The target is a density of states near the Fermi level of 0.132 states/eV per atom for TiC (rock salt), within 0.002 states/eV per atom. The setting to vary is thickness of a film with (001) faces. Each run uses PW91 in FLEUR. Before these calculations, the structures were relaxed. The method for that step was PBEsol. The settings at which a calculation may be performed are restricted to 4.3, 8.6, 12.9 and 17.2 Å.

At 4.3 Å, the first run yields 0.227 states/eV per atom.

The first run used a setting at one end of the range. Its result was too high. Only settings on one side remain. The next run uses 12.9 Å. It gives 0.131 states/eV per atom. This result is within the tolerance. In total the search used two runs.